In this section I try to find which of 11 crystals of space group P1 has a band gap of 2.34 eV to within 0.10 eV, calculating the band gap of one candidate after another with HSE06@PBE in GPAW 26.7.0. All calculations were done on structures that had previously been relaxed with r2SCAN.

The following table gives the mean atomic mass of each candidate, which was known before the search.

| candidate | mean atomic mass (u) |
|---|---|
| GaAlAs2 | 61.64 |
| ZnCd5W2N8 | 69.20 |
| Pb2BiSb3S6O6 | 70.95 |
| Cs4Te3Se3 | 115.14 |
| CdSiGeSnO7 | 40.35 |
| Zr3Si6Ge3N16 | 31.58 |
| Al2Ga4As5P | 61.54 |
| Si11GeN16 | 21.63 |
| Mg4Si2GeSnN8 | 28.55 |
| GeSnSeS3 | 61.08 |
| Ge2SnS4O2 | 47.13 |

Since earlier results for crystals of space group P1 show that a higher mean atomic mass generally comes with a smaller band gap, this was used as a guide in the search. The first calculation was done for Pb2BiSb3S6O6, and the result is 1.33 eV. This is too low, so the next candidate should have a lower mean atomic mass: Ge2SnS4O2, with a mean atomic mass of 47.13 u, which gives 2.48 eV. The value is above the target, so the search moves to a candidate with a higher mean atomic mass. This is GeSnSeS3, whose mean atomic mass is 61.08 u, and it gives 2.88 eV. The value for GeSnSeS3 moved away from the target instead of toward it, so the mean atomic mass is not the whole story, and further candidates were tried. Because the last result is too high, ZnCd5W2N8 was taken next, as its mean atomic mass of 69.20 u is higher, and the calculation gives 2.30 eV. This is close enough to the target of 2.34 eV, so this crystal is the one that was sought, found after four runs.